Here we look for a crystal among 11 crystals of space group C2/m with a formation energy of -2.405 eV/atom, within 0.100 eV/atom, calculating the formation energy with MACE-MPA-0 in MACE 0.3.16 candidate by candidate.

For each candidate, the mean nearest-neighbour distance is known from earlier calculations:

```
candidate   mean nearest-neighbour distance (Å)
Co4Ru                                    2.4820
SnPbO3                                   2.1610
MgZn2Hg2O5                               2.1502
LaY5Ta2O14                               2.1105
Ni3Se4                                   2.4308
HfGa4O8                                  1.9119
ZrTaC2                                   2.2603
Co3RuSi8                                 2.3289
MgCu6O7                                  2.0416
Al7Ni                                    2.6786
ZrHfTi2O8                                2.0046
```

The choice here is guided by earlier results for crystals of space group C2/m, where a larger mean nearest-neighbour distance has mostly come with a higher formation energy.

The search starts with Co4Ru, which gives 0.123 eV/atom. That is too high, so the next candidate has a smaller mean nearest-neighbour distance: MgCu6O7, with 2.0416 Å. It gives -0.861 eV/atom. Too high. Moving to a smaller mean nearest-neighbour distance, the next choice is HfGa4O8 (1.9119 Å), which yields -2.395 eV/atom. This crystal is within the tolerance, and the search is complete.